Crystals of space group Cmcm that contain oxygen selected by their longitudinal speed of sound

One by one, 10 crystals of space group Cmcm that contain oxygen are calculated with rigid-ion Morse in LAMMPS 22 Jul 2025, with the goal of finding a longitudinal speed of sound of 7.329 km/s within 0.200 km/s.

We start from the mean atomic mass of the candidates, which is known and listed here.

\begin{tabular}{lr}
\hline
candidate & mean atomic mass (u) \\
\hline
MgGe2O5 & 31.20 \\
BaSrZrO4 & 54.31 \\
Li4SnO4 & 23.39 \\
ZrAl2O5 & 28.15 \\
BaSr2O3 & 60.09 \\
Al2SnO5 & 31.58 \\
MgZr2O5 & 35.84 \\
Sc2SnO5 & 36.08 \\
Ba2SrO3 & 68.38 \\
Li4SiO4 & 13.32 \\
\hline
\end{tabular}

Within crystals of space group Cmcm that contain oxygen, earlier results link a higher mean atomic mass to a lower longitudinal speed of sound in most cases, which offers a guide for the search.

The first candidate is ZrAl2O5, and its longitudinal speed of sound comes out as 8.509 km/s.

This is too high, so a crystal with a higher mean atomic mass is chosen next: Sc2SnO5, with a mean atomic mass of 36.08 u. It gives 7.651 km/s.

Being above the target, this result leads us to BaSrZrO4, which has a higher mean atomic mass of 54.31 u. The calculation returns 5.907 km/s.

After three runs, the search closes without finding the crystal it was looking for. Judging from the results and the guiding rule, that crystal should have a mean atomic mass somewhere between 36.08 u and 54.31 u, yet no remaining candidate lies in this interval. The nearest value obtained was 7.651 km/s, for Sc2SnO5.